The aim is to find which of 14 crystals that contain lithium has a maximum zone-centre phonon frequency without LO shift of 373.8 cm⁻¹, within 20.0 cm⁻¹. The maximum zone-centre phonon frequency without LO shift is calculated with PET-OMat-S in UPET, one candidate at a time. Earlier calculations give the volume per atom of each candidate, as listed in the following table.

```
candidate,structure,volume per atom (Å³)
Li2MgSiS4,Pmn2_1,20.470
Li6Zn2Ir6GeSn,Fmm2,14.044
Li2VSbO6,P4/m,10.681
LiYS2,I-42d,25.737
LiZrSiP,P4/nmm,15.824
LiIn2AgSe4,I-4,28.024
Li4PCl,R-3m,18.372
LiBiS2,Amm2,22.846
LiAl,Fd-3m,15.917
NaLiGe2,C2/c,26.600
LiZnAsO4,I-4,13.440
Li2NbVO6,Fm-3m,11.540
CaLiBi,P4/nmm,26.878
Li2Cu2WS4,I-42m,18.430
```

Earlier results for crystals that contain lithium indicate that the volume per atom and the maximum zone-centre phonon frequency without LO shift mostly move in opposite directions. Candidates with a larger volume per atom are therefore expected to have a lower maximum zone-centre phonon frequency without LO shift.

The first candidate is Li2MgSiS4, whose maximum zone-centre phonon frequency without LO shift comes out as 517.8 cm⁻¹. This is too high, so the next candidate should have a larger volume per atom: LiBiS2, with 22.846 Å³. It gives 362.8 cm⁻¹. This crystal meets the target of 373.8 cm⁻¹ within the tolerance, and the search ends after two runs.